A search over single layers that contain iodine for a given electron affinity

Using PBEsol in GPAW, the electron affinity of 9 single layers that contain iodine is calculated one at a time until one comes to 1.719 eV, within 0.080 eV.

Earlier calculations give the band gap for every candidate, as follows:

| candidate | band gap (eV) |
|---|---|
| CrGaS2I2 | 0.4 |
| TaSeSI2 | 1.3 |
| TaNbSe2S2I4 | 1.3 |
| CrIBr2 | 1.4 |
| Ge2IBr3 | 2.0 |
| CaI2 | 3.8 |
| KI | 4.1 |
| ZnCdI4 | 2.2 |
| NiI2 | 0.1 |

Among single layers that contain iodine, a larger band gap has mostly gone with a smaller electron affinity in earlier results. That helped decide which candidate to try.

1. First came CrIBr2. Its electron affinity came out at 4.526 eV.
2. The result lies above the target. The next candidate was KI, with a larger band gap of 4.1 eV, and it gave 1.689 eV.

That matches the target of 1.719 eV within the tolerance, so this is the crystal I was looking for. It took two runs to find it.